# SrTe (rock salt): pressure required for a given volume per atom

The pressure is sought at which SrTe (rock salt) has a volume per atom of 34.949 Å³ (tolerance 0.300 Å³). Runs are done with PET-MAD-S 1.6 in UPET 0.3.1. The available settings are limited to 0, 1, 2 and 4 GPa, and no runs are possible in between.

At 0 GPa, the first calculation yields 37.425 Å³. Status: the value is too high. It is known that pressure lowers the volume per atom. Setting 2 GPa lies on the side this indicates, and its result is 35.553 Å³.

The change was in the right direction but too small, so 4 GPa is run next and gives 34.045 Å³. The search stops here without a result inside the tolerance. The target, 34.949 Å³, falls between the values from the neighbouring settings 2 GPa and 4 GPa. Setting 2 GPa gives the closest value, 35.553 Å³. By linear interpolation, the target would be reached at about 2.8 GPa.